## Finding the biaxial strain in the (001) plane that gives HgH4C4N2Cl2 (C2/m) the right minimum direct gap

The aim here is to find the biaxial strain in the (001) plane at which the minimum direct gap of HgH4C4N2Cl2 (C2/m) reaches 2.46 eV, within 0.01 eV. Calculations with PBE+D3(BJ) in SIESTA provide the answer. Runs are available at -1.6, -0.8, 0, +0.8 and +1.6 % and at no other settings.

The search begins at +0.8 %, where the result is 2.56 eV. Since the value is too high and the direction is not yet known, a second run is made at +1.6 %. It yields 2.60 eV. The step took the value further from the target. Trying the other side, at -0.8 %, gives 2.46 eV. That falls inside the tolerance, which brings the search to a close.